## Determination of the strain along [110] under uniaxial stress at which MnFeCo3Ni3 (P4mm) attains a target volume per atom

The strain along [110] under uniaxial stress at which the volume per atom of MnFeCo3Ni3 (P4mm) reaches 11.161 Å³, within 0.010 Å³, was sought by calculations at the PET-OMat-S level with UPET 0.3.1. No runs can be carried out except at -1, 0, +1 and +2 %.

The search was started at 0 %. The result was 11.086 Å³. So far the result is too low. It is known that stretching a crystal usually gives it more volume. Accordingly, +1 % is chosen as the next setting, and 11.139 Å³ is obtained. The target was approached but not reached. The setting was therefore advanced to +2 %, which gave 11.189 Å³. The target of 11.161 Å³ is bracketed by the results for +1 % and +2 %, two neighbouring settings, yet it is not met within the tolerance by either. Of the two, +1 % comes closest, with 11.139 Å³. If a straight line is drawn between the results, the target is reached at about +1.4 %.